Crystals of space group P4mm: selection by maximum zone-centre phonon frequency without LO shift

Target: a maximum zone-centre phonon frequency without LO shift of 405 cm⁻¹, within 20 cm⁻¹. Candidates: 10 crystals of space group P4mm. Each is calculated in turn with PET-OMat-S+D3(BJ), using UPET.

Table: volume per atom for each candidate, from earlier calculations.

```
candidate  volume per atom (Å³)
BaCd2AsP                   29.5
CsTlICl                    45.4
YScAl2N4                   10.9
YScGa2N4                   11.5
K2Ag2TeSe                  27.1
BaMg2AsP                   28.4
BaCa2AsP                   35.3
YScIn2N4                   12.8
BaSr2AsP                   40.1
TiAlIrRu                   13.8
```

Earlier results for crystals of space group P4mm show that those with a larger volume per atom mostly have a lower maximum zone-centre phonon frequency without LO shift. This guides the choice. The search starts with YScGa2N4, which gives 745 cm⁻¹. The result is above the target. A larger volume per atom is needed, so BaCd2AsP (29.5 Å³) comes next and gives 279 cm⁻¹. Drawing a straight line through the last two results gives a volume per atom of about 24.6 Å³. The closest remaining crystal is K2Ag2TeSe, at 27.1 Å³, with 148 cm⁻¹. Here the rule of thumb fails: K2Ag2TeSe moved the result away from the target. Volume per atom is not the whole story. The search goes on. Since the value is too low, the next candidate has a smaller volume per atom: TiAlIrRu, with 13.8 Å³. Result: 417 cm⁻¹. This crystal meets the target 405 cm⁻¹, and the search ends.